Selection among crystals of space group P4/mmm by Young's modulus

The task is to find, among 12 crystals of space group P4/mmm, one with a Young's modulus of 70.3 GPa ± 10.0 GPa. The candidates are calculated one after another with PET-OMat-S in UPET.

The table below gives the volume per atom of every candidate, taken from earlier calculations.

```
candidate   volume per atom (Å³)
GePb3S4                   25.543
La2CdCu                   27.404
Fe2CoPd5                  14.105
Ti2TaRu4W                 15.100
Mg3CdTe3Se                26.018
YAl7N8                     9.481
HfTiC2                    11.462
TiTaNb2N4                 10.682
Sr2NbAlO6                 12.464
MnPt                      14.984
HfNbC2                    11.925
Ni2CN                      8.399
```

For crystals of space group P4/mmm, earlier results suggest that a larger volume per atom usually comes with a lower Young's modulus, so the choice follows that trend.

The calculation for MnPt, the first candidate, gives a Young's modulus of 175.3 GPa.

The last value is too high. Choosing a larger volume per atom leads to Ti2TaRu4W, with a volume per atom of 15.100 Å³, which gives 118.0 GPa.

A candidate with a larger volume per atom should bring the value down. The next one is Mg3CdTe3Se, whose volume per atom is 26.018 Å³, and it gives 76.5 GPa.

This matches the target of 70.3 GPa within the tolerance. The crystal sought has been found.